### Finding the biaxial strain in its plane at which MoS2 (single layer) reaches a target minimum optical phonon frequency

I looked for the biaxial strain in its plane that brings the minimum optical phonon frequency of MoS2 (single layer) to 272.21 cm⁻¹, within 0.70 cm⁻¹, using PBEsol in VASP 6.6.1 and trying one setting after another. Runs are possible only at 0, +1, +2 and +4 %, so that is the set of settings to choose from.

To begin with I tried 0 %, which gave 285.73 cm⁻¹. Since the starting run sat at the extreme end of the range and its result was already too high, the search could only move the other way. I tried +2 % next and got 279.90 cm⁻¹. From a linear estimate based on the last two runs, the target should lie near +4.6 %, so I went to the nearest available setting, +4 %, and got 272.46 cm⁻¹. Since this lies within the tolerance, the search was complete after three runs.